To identify, among 10 crystals of three elements, a crystal with a longitudinal speed of sound of 7.02 km/s to within 0.10 km/s, PET-MAD-S 1.6 calculations in UPET 0.3.1 are carried out for one candidate after another.

The table below gives the mean atomic mass of each candidate, which is known in advance.

```
candidate     structure  mean atomic mass (u)
Ru3WN4            P-3m1                 67.88
Sn3PbSe4          Pm-3m                109.90
PbSeO3           P2_1/m                 66.83
AlCuTe2             R3m                 86.43
ScAuGe     half-Heusler                104.85
Ba3GeSe4          Pm-3m                100.06
Ga6AsN5            P31m                 46.94
Al3Sb2As          I-4m2                 66.56
TiMoN             I-4m2                 52.61
Ca4S3O            Pm-3m                 34.06
```

Earlier results for crystals of three elements show that those with a higher mean atomic mass mostly have a lower longitudinal speed of sound, and this guides the choice of candidate.

1. The calculation for Ga6AsN5, the first candidate, yields 6.75 km/s.
2. To raise the result, a candidate with a lower mean atomic mass is needed, and Ca4S3O (34.06 u) is calculated next, giving 6.96 km/s.

The result agrees with the target of 7.02 km/s to within the tolerance, so this crystal is the one required.